## Search among crystals of space group Fm-3m for a given mean nearest-neighbour distance

The question is which of 13 crystals of space group Fm-3m has a mean nearest-neighbour distance of 3.1170 Å, within 0.0400 Å. I calculate the mean nearest-neighbour distance with r2SCAN+D3(BJ) in the unnamed code, one candidate at a time.

The mean atomic mass of each candidate is known in advance, as listed here.

| candidate | mean atomic mass (u) |
|---|---|
| Na6CdBr8 | 59 |
| SrMgTi2O6 | 30 |
| TiCd2SiO6 | 40 |
| Ba2ZrPdO6 | 57 |
| Cs2SiF6 | 45 |
| Sr2SiGeO6 | 37 |
| Na6CdI8 | 84 |
| Na6CdCl8 | 36 |
| KLaHf2O6 | 63 |
| Ca2TiSiO6 | 25 |
| Ca2AlRuO6 | 30 |
| Ba2LuSbO6 | 67 |
| Ba2TaAlO6 | 58 |

For crystals of space group Fm-3m, earlier results link a higher mean atomic mass to a larger mean nearest-neighbour distance in most cases. That guided which candidate I took. The first candidate is Na6CdCl8, with a mean nearest-neighbour distance of 2.7131 Å. Since the result is below the target, I picked a crystal with a higher mean atomic mass: Ba2ZrPdO6, at 57 u. It gives 2.1900 Å. The result for Ba2ZrPdO6 moved away from the target, against the rule of thumb, so mean atomic mass is not the only factor. I continue the search. Since the result is below the target, I picked a crystal with a higher mean atomic mass: Ba2LuSbO6, at 67 u. It gives 2.1999 Å. That is too low, so the next candidate should have a higher mean atomic mass. I chose Na6CdI8, whose mean atomic mass is 84 u. It gives 3.1097 Å. The result meets the target value 3.1170 Å, so this is the crystal I was looking for.